# On the dependence of the band gap of Sr3HfTi2O9 (P4/mmm) on strain along [001] under uniaxial stress

At which strain along [001] under uniaxial stress does the band gap of Sr3HfTi2O9 (P4/mmm) reach 2.209 eV, within 0.003 eV? Calculations with r2SCAN+rVV10 in VASP 6.6.1 are used to answer this. Before these calculations, all structures were relaxed with r2SCAN. Calculations are available at -2.4, -1.2, 0, +1.2 and +2.4 % and at no other settings.

At +1.2 %, the starting point, the result is 2.139 eV. With only one value, and that one below the target, the direction of the next step is not yet known. A run at -1.2 % is therefore added, giving 2.210 eV. That is close enough to the target of 2.209 eV, so no further run is needed. By interpolation between the runs, a value of exactly 2.209 eV lies at about -1.17 %.